In this part we want to find the biaxial strain in the (001) plane at which the density of AlGa2As3 (I-4m2) reaches 4.70 g/cm³, within 0.01 g/cm³. To answer this we ran calculations with PET-OMat-S in UPET. Our choice was restricted to the settings we could actually run, which were -2.4, -1.2, 0, +1.2 and +2.4 %.

The first run, at 0 %, gives 4.56 g/cm³.

Our current value is too low. From physics we expect that stretching a crystal usually lowers its density. Following that, we chose −2.4 %, and it gave 4.69 g/cm³. That is within the tolerance, so the search stops here.